Using Quantum ESPRESSO with PBEsol, I determine at which pressure the lattice parameter a of ZnS (zinc blende) is 5.2081 Å, to within 0.0090 Å. The protocol allows runs at 0, 3, 6, 9 and 12 GPa and at no other settings.

Run 1 is at 0 GPa. It gives 5.3508 Å.

So far the value is too high. It is known that pressure usually shortens the lattice parameters. I therefore choose 3 GPa as the next setting and obtain 5.2898 Å.

The linear estimate from the last two runs is about 7.0 GPa. The closest setting is 6 GPa. It gives 5.2369 Å.

Drawing a straight line through the last two runs puts the target at roughly 7.6 GPa. I take 9 GPa, the nearest available, and get 5.1903 Å.

The search ends without a match. Neighbouring settings 6 GPa and 9 GPa bracket the target of 5.2081 Å, yet both results stay outside the tolerance. I record 9 GPa as the closest, with 5.1903 Å, and note that linear interpolation puts the target at about 7.9 GPa.